The aim is to find, among 10 crystals of space group R-3 that contain oxygen, one whose band gap is 6.49 eV within 0.20 eV. Candidates are done one at a time, with rSCAN in VASP 6.6.1. The geometries come from an earlier relaxation with PBEsol. The candidates and their known mean atomic mass are as follows:

| candidate | mean atomic mass (u) |
|---|---|
| TiRuBi2O6 | 66 |
| AlRuBi2O6 | 64 |
| Mg3TeO6 | 30 |
| CaZnC2O6 | 23 |
| NaBiO3 | 56 |
| Al2O3 | 20 |
| Al3GaO6 | 25 |
| MgSiO3 | 20 |
| VInO3 | 43 |
| LiBiO3 | 53 |

The candidates are crystals of space group R-3 that contain oxygen. In earlier results for such crystals, a higher mean atomic mass mostly went with a smaller band gap. This rule guides the search. The first candidate is VInO3. Its band gap comes out at 2.61 eV. That is too low. The next candidate has a lower mean atomic mass. It is Al2O3, at 20 u, and it gives 6.62 eV. Its value meets the target of 6.49 eV. This is the crystal that was looked for.